Using PBE in VASP, we calculate the formation energy of 11 crystals of space group P4/mmm one by one until one comes within 0.1000 eV/atom of -2.0900 eV/atom. We start from the mean nearest-neighbour distance of the candidates, which earlier calculations have already provided.

| candidate | mean nearest-neighbour distance (Å) |
|---|---|
| BaAl2PbO6 | 2.0736 |
| Sc2Ga8Cu | 2.7198 |
| Y2MnFeO6 | 2.0425 |
| Sm2TiAlO6 | 2.0590 |
| Zr3SnPb2O9 | 2.2626 |
| Hf3Ti | 3.0543 |
| Sr3Fe2CoO6 | 2.1209 |
| LaV2AgO6 | 2.0650 |
| Mn3Fe13 | 2.4400 |
| Mn6ZnHgCN | 2.1109 |
| Mn6InGeC2 | 2.0816 |

Among crystals of space group P4/mmm, a larger mean nearest-neighbour distance has mostly gone together with a higher formation energy in earlier results, which helps guide the choice here.

We start with Y2MnFeO6, which gives -2.3194 eV/atom.

That is too low, so we pick a crystal with a larger mean nearest-neighbour distance next: Mn6ZnHgCN, whose mean nearest-neighbour distance is 2.1109 Å. It gives -0.0754 eV/atom.

A linear estimate based on the last two results lands at a mean nearest-neighbour distance of about 2.0495 Å. The nearest remaining candidate, Sm2TiAlO6 (2.0590 Å), gives -3.1627 eV/atom.

Too low, so the next candidate should have a larger mean nearest-neighbour distance. We take BaAl2PbO6 (2.0736 Å) and get -2.1578 eV/atom.

The result falls inside the tolerance, so this crystal is the one we were after.